### Candidates for a given volume per atom from crystals of space group Pnma that contain germanium

The question is which of 12 crystals of space group Pnma that contain germanium has a volume per atom of 17.7 Å³, within 0.5 Å³. The volume per atom is calculated one candidate at a time with PBE+U in VASP. For every candidate, the mean atomic mass is known in advance. It is listed below.

| candidate | mean atomic mass (u) |
|---|---|
| GdCo2Ge | 86.9 |
| SrCoGeO4 | 40.5 |
| ZnNiGeO4 | 37.2 |
| RbFeGeO4 | 39.7 |
| GdCoGe | 96.3 |
| Gd3CoGe2 | 112.7 |
| GdNiGe | 96.2 |
| MgCoGeO4 | 31.4 |
| ZnFeGeO4 | 36.8 |
| GdRuGe | 110.3 |
| Gd3RhSiGe | 112.6 |
| MnZnGeO4 | 36.7 |

The choice of candidates follows a trend seen in earlier results for crystals of space group Pnma that contain germanium. In these, a higher mean atomic mass usually comes with a larger volume per atom.

1. The first candidate is GdRuGe. Its volume per atom comes out as 19.3 Å³.
2. The result exceeds the target. So we choose GdCoGe, whose mean atomic mass is lower at 96.3 u. Its result is 18.0 Å³.

The tolerance is met by this crystal. The search took two runs in total.